I look for a formation energy of -0.3473 eV/atom, within 0.0500 eV/atom, among 10 crystals of four elements. Each candidate is calculated separately with r2SCAN in VASP. I already have the mean atomic mass for each candidate. It is listed here:

| candidate | mean atomic mass (u) |
|---|---|
| CsCdAs3O6 (R3) | 51.5 |
| TiMo3CN3 (P3m1) | 48.7 |
| Sn6Te3Se2S (C2/m) | 107.1 |
| Al4CN2O (I-42m) | 20.5 |
| Hf2NbMoN4 (I-4m2) | 75.2 |
| TiTa2NbSi8 (Pmm2) | 60.6 |
| Cd4Te2SeS (P3m1) | 102.0 |
| Ca2HgB2O6 (R-3m) | 36.2 |
| TaNbW2Si5 (Cm) | 86.9 |
| Sc2AlGaSe6 (Cm) | 66.0 |

For crystals of four elements, I know from earlier results that the formation energy is mostly higher when the mean atomic mass is higher. I pick candidates accordingly. I start with Al4CN2O. Its formation energy comes out at -1.5602 eV/atom. Below target. The next choice is Hf2NbMoN4, with a higher mean atomic mass of 75.2 u, giving -1.3601 eV/atom. Too low a result was obtained, and the next candidate, Cd4Te2SeS, was picked for its higher mean atomic mass of 102.0 u. Its result is -0.6337 eV/atom. That is below the target. Next is Sn6Te3Se2S, with a higher mean atomic mass of 107.1 u. Result: -0.3203 eV/atom. This crystal fits, which ends the search.